The task is set for Ta2Co (I4/mcm). At which biaxial strain in the (001) plane does its volume per atom come to 15.88 Å³, within 0.03 Å³? Calculations with SevenNet-l3i5 in SevenNet are used to answer this. No settings other than -2, -1, 0, +1 and +2 % can be used for the runs.

The search is started at −2 %. The result is 15.34 Å³. The present value is too low. The side to search is set by a known relation: stretching a crystal usually gives it more volume. Accordingly −1 % is used. It yields 15.46 Å³. A straight line through the last two results points to about +2.5 %. The closest available setting, +2 %, gives 15.86 Å³. The result is close enough to 15.88 Å³, and the search is complete.